## Search of crystals that contain aluminium by minimum direct gap

Which of 10 crystals that contain aluminium has a minimum direct gap of 5.8 eV, within 0.2 eV? The minimum direct gap is calculated for one candidate at a time, with MS2 in VASP.

Earlier calculations give the volume per atom of each candidate. The table lists them.

| candidate | structure | volume per atom (Å³) |
|---|---|---|
| LuYAl2O6 | R32 | 9.9 |
| Al3Ga2Sb4As | Imm2 | 27.7 |
| Sc2AlInO6 | R3 | 11.1 |
| Al5AgTe8 | F-43m | 27.6 |
| YAl2N3 | P3m1 | 12.7 |
| TaAlPb2O6 | P4/mmm | 12.2 |
| Al2InP3 | Pmm2 | 22.0 |
| ScAl3N4 | P3m1 | 11.4 |
| YAlO3 | R-3c | 10.1 |
| Al3Ga2AsP4 | Imm2 | 20.8 |

We choose by volume per atom. For crystals that contain aluminium, a larger volume per atom has mostly gone with a smaller minimum direct gap.

The calculation for Al5AgTe8 comes first. It gives a minimum direct gap of 0.6 eV.

The result is below the target. We pick a crystal with a smaller volume per atom. This is LuYAl2O6, at 9.9 Å³. It gives 5.7 eV.

The result meets 5.8 eV. This is the crystal we sought, found after two runs.